At which strain along [1-100] under uniaxial stress does the minimum direct gap of AlInO3 (R32) reach 2.629 eV, within 0.008 eV? Calculations with PBEsol in VASP answer this. Runs are possible at 0, +0.75, +1.5 and +2.25 % and at no other setting.

Starting at 0 %, we obtain 2.784 eV. Next comes +1.5 %, which gives 2.683 eV. It is chosen because the first run, made at the extreme setting, gave a value that was too high, so only settings on the opposite side are left to try. A linear estimate based on the last two runs gives about +2.30 %. Running at the nearest setting, +2.25 %, yields 2.628 eV. Since this value lies within the tolerance, no further run is needed.